## Which of the crystals of space group R3m has the wanted volume per atom

Calculations with PBEsol in CP2K 2026.2, one candidate at a time, should find which of 11 crystals of space group R3m has a volume per atom of 35.5 Å³ within 0.9 Å³. The known mean atomic mass of all candidates appears in the following table.

```
candidate    mean atomic mass (u)
KNbO3                       36.00
Sr2HgPt                    142.73
CoNiPdRuSi8                 45.82
Cd3Sn2Te4Se                116.40
Si5Ge3                      44.79
GaIn6SbAs6                  95.00
AlGa2InSb4                  96.04
ZrGe5Sn4                    92.92
K4CdAsP                     53.53
Ti2GaN                      44.87
ScGaAsP                     55.14
```

The choice follows a trend from earlier results for crystals of space group R3m: those with a higher mean atomic mass mostly have a larger volume per atom.

We begin with GaIn6SbAs6 and obtain 28.9 Å³. Since the value is too low, we choose Cd3Sn2Te4Se, with a higher mean atomic mass of 116.40 u. The calculation gives 28.3 Å³. Against the rule of thumb, Cd3Sn2Te4Se takes us further from the target. The mean atomic mass does not decide the outcome alone. Since the value is too low, we choose Sr2HgPt, with a higher mean atomic mass of 142.73 u. The calculation gives 35.4 Å³. This crystal is therefore the one the search looks for.